Our goal is a maximum zone-centre phonon frequency without LO shift of 422 cm⁻¹, within 20 cm⁻¹, among 14 crystals that contain silicon. We run Tersoff in LAMMPS on one candidate at a time.

The table below lists the mean nearest-neighbour distance of each candidate, taken from earlier calculations.

| candidate | structure | mean nearest-neighbour distance (Å) |
|---|---|---|
| Si3C | P-4m2 | 2.03 |
| SiC2 | P3m1 | 1.72 |
| Si7Ge | Amm2 | 2.36 |
| SiGe | Ama2 | 2.38 |
| Si5Ge | Imm2 | 2.36 |
| Si5Ge | I-4m2 | 2.36 |
| Si9Ge5 | R3m | 2.38 |
| Si2Ge | Imma | 2.37 |
| SiGe5 | P3m1 | 2.42 |
| Si2Ge | I-4m2 | 2.38 |
| Si7Ge | Cm | 2.36 |
| SiGe | Pmm2 | 2.38 |
| Si3Ge | P3m1 | 2.36 |
| SiGe3 | P6_3mc | 2.41 |

For crystals that contain silicon, earlier results suggest that the mean nearest-neighbour distance and the maximum zone-centre phonon frequency without LO shift move in opposite directions: a larger mean nearest-neighbour distance mostly means a lower maximum zone-centre phonon frequency without LO shift. The choice of candidate follows this rule. The search begins with Si3C. Its maximum zone-centre phonon frequency without LO shift is 870 cm⁻¹. To bring the result down, we choose Si9Ge5, whose mean nearest-neighbour distance of 2.38 Å is larger. Its result is 515 cm⁻¹. That is too high, so we move to a crystal with a larger mean nearest-neighbour distance: SiGe5, at 2.42 Å. It gives 425 cm⁻¹. That matches the target within the tolerance, and the search ends with this crystal.